**Finding the biaxial strain in the (001) plane that gives Mg2ZnCdO4 (Pm) a target density**

For Mg2ZnCdO4 (Pm), the biaxial strain in the (001) plane is sought at which the density comes to 4.65 g/cm³ (within 0.01 g/cm³). Calculations with PBEsol in Quantum ESPRESSO 7.5 were used for this. It should be kept in mind that calculations are possible at -2, -1, 0, +1 and +2 % and at no other settings.

The first run, at 0 %, gives 4.69 g/cm³.

The value so far is too high. Since stretching a crystal usually lowers its density, the next run uses +2 %, which gives 4.61 g/cm³.

From a straight line through the two most recent results, the target should be met near +1.0 %. The run was made at +1 %, the nearest possible setting, giving 4.65 g/cm³.

The target of 4.65 g/cm³ is thus met within tolerance, and the search stops here.